Selection among films with (11-20) faces by density of states near the Fermi level

The aim is to identify, among 11 films with (11-20) faces, a crystal whose density of states near the Fermi level is 0.70 states/eV per atom within 0.04 states/eV per atom. Candidates are calculated sequentially with PBE, using GPAW 26.7.0. The table below lists the mean nearest-neighbour distance of each candidate, taken from earlier calculations.

```
candidate       crystal structure   film  mean nearest-neighbour distance (Å)
Ti4PdSi(11-20)              P-6m2  4.5 Å                                 2.61
TaNbC2(11-20)                R-3m  6.3 Å                                 2.13
NbSiC2(11-20)                 R3m  9.6 Å                                 1.92
CaGa2(11-20)               P6/mmm  4.3 Å                                 2.76
TiTaSi2(11-20)               R-3m  7.2 Å                                 2.52
CoAuAs2(11-20)              P-3m1  5.8 Å                                 2.41
CoAgAs4(11-20)               R-3m  8.4 Å                                 2.44
ScAl2P3(11-20)              P-6m2  5.4 Å                                 2.44
Nb3W2Mo(11-20)               P3m1  4.6 Å                                 2.61
CdCu2Sn(11-20)              P-6m2  4.2 Å                                 2.59
Al4CuRu(11-20)               R-3m  8.2 Å                                 2.48
```

Within films with (11-20) faces, earlier results associate a larger mean nearest-neighbour distance mostly with a higher density of states near the Fermi level, which guides the choice.

CoAgAs4(11-20) is calculated first. Its density of states near the Fermi level is 0.63 states/eV per atom. This is below the target, so a crystal with a larger mean nearest-neighbour distance is taken next: Al4CuRu(11-20), with a mean nearest-neighbour distance of 2.48 Å. It gives 0.48 states/eV per atom. The result for Al4CuRu(11-20) moved away from the target, contrary to the rule of thumb, so the mean nearest-neighbour distance alone does not determine the outcome. The search continues. With the value too low, the next choice is CdCu2Sn(11-20), whose mean nearest-neighbour distance of 2.59 Å is larger. The calculation gives 0.68 states/eV per atom. With this result the target of 0.70 states/eV per atom is met within the tolerance, and the search among the crystals ends here.